Calculations with PBE in SIESTA are used to find the biaxial strain in the (11-20) plane at which KSrCO3F (P-6m2) has a band gap of 4.07 eV, within 0.01 eV. The available settings are limited to 0, +1, +2 and +3 %.

At 0 %, a value of 4.17 eV is obtained in the first run.
+2 % was chosen next and gave 4.07 eV. It was selected because the first run, made at an extreme setting, gave a value that was too high, which leaves only the settings on one side.
At +2 %, the value of 4.07 eV lies within the tolerance of the target, and the search is ended after two runs.